**Finding the biaxial strain in the (0001) plane at which LaGa2Pt3 (P6/mmm) reaches a target density**

The density of LaGa2Pt3 (P6/mmm) depends on the biaxial strain in the (0001) plane. Using r2SCAN in GPAW, we search for the setting that brings it to 12.86 g/cm³, within 0.02 g/cm³. Each run must use one of the following settings: 0, +1, +2 and +3 %.

We begin at 0 % and obtain 13.01 g/cm³. The value obtained so far is too high. Since stretching a crystal usually lowers its density, the next run uses +2 %, which gives 12.69 g/cm³. From the last two runs, a linear estimate gives about +0.9 %. The next run is made at +1 %, the setting closest to it, with the result 12.85 g/cm³. This result lies within the tolerance of the target, and the search ends here.

All of the runs discussed so far are collected in the following table, in the order of execution.

```
strain (%),density (g/cm³)
0,13.01
2,12.69
1,12.85
```